Objective: find the strain along the line at right angles to a shortest lattice vector under uniaxial stress at which the minimum direct gap of WS2 (single layer) reaches 1.922 eV, within 0.005 eV. Method: r2SCAN calculations in GPAW 26.7.0. The set of permitted settings is 0, +0.5, +1 and +2 %. Runs outside this set are not possible.

At +1 %, the first result is 1.874 eV. With the value too low and no direction yet known, the next setting is +0.5 %. Result: 1.898 eV. Drawing a straight line through the last two points puts the target near 0.00 %. The run at 0 %, the closest available setting, gives 1.924 eV. This is within tolerance of the target, and the search ends.